**Setting the volume per atom of Ge (diamond) by adjusting the strain along [111] under uniaxial stress**

At which strain along [111] under uniaxial stress does Ge (diamond) attain a volume per atom of 23.40 Å³ within 0.04 Å³? I address this question with rSCAN in VASP 6.6.1. Calculations were feasible at -2.4, -1.2, 0, +1.2 and +2.4 % and at no other setting.

At 0 %, the first calculation yields 23.00 Å³. At this point my result was too low. It is known that stretching a crystal usually gives it more volume, so the next setting I chose was +2.4 %, and it yielded 23.41 Å³. This is close enough to 23.40 Å³ to meet the tolerance, and I stopped there. By interpolation between the runs, a value of exactly 23.40 Å³ corresponds to roughly +2.34 %.